## SrCaPCl (P4/mmm): finding the thickness of a film with (110) faces that gives a chosen minimum direct gap

I looked for the thickness of a film with (110) faces at which SrCaPCl (P4/mmm) has a minimum direct gap of 0.91 eV, allowing 0.03 eV either way, and used r2SCAN in VASP 6.6.1 for every run. The settings are limited to 6.1, 9.1, 12.1 and 15.2 Å, so any run has to use one of them.

I started at 6.1 Å, which gave 1.53 eV.

My first run used a setting at one end of the available range, and its value was already too high. That left only the settings on one side, so I ran 12.1 Å next, which gave 1.04 eV.

The value moved the right way, not far enough. At 15.2 Å, further on, I got 0.93 eV.

This run meets the target. The answer is 15.2 Å, with 0.93 eV, found in three runs.

I collect all the runs from this section in the following table, in the order in which they were made.

```json
[
  {"thickness (Å)": 6.1, "minimum direct gap (eV)": 1.53},
  {"thickness (Å)": 12.1, "minimum direct gap (eV)": 1.04},
  {"thickness (Å)": 15.2, "minimum direct gap (eV)": 0.93}
]
```